At what biaxial strain in the (001) plane does the minimum direct gap of ZnCdTe2 (P-4m2) reach 2.58 eV, within 0.01 eV? We answer this with calculations using PBE0 in VASP. These calculations start from structures that had already been relaxed with LDA. Only the following settings are available for runs: 0, +1.2, +2.4 and +3.6 %.

Starting at 0 %, we find 2.62 eV. The result at the extreme setting exceeds the target, which leaves settings on a single side. Of these, +1.2 % is the next to run, and it returns 2.61 eV. The last step went the right way but not far enough, so we go further, to +3.6 %. This gives 2.44 eV. The results at +1.2 % and +3.6 % bracket the target. A run at +2.4 %, between the two, yields 2.54 eV. No setting meets the target of 2.58 eV. Its value lies between the results for the neighbouring settings +1.2 % and +2.4 %, but both miss the tolerance. The nearer one is +1.2 %, which gives 2.61 eV. Interpolating linearly between them, the target would be reached at about +1.7 %.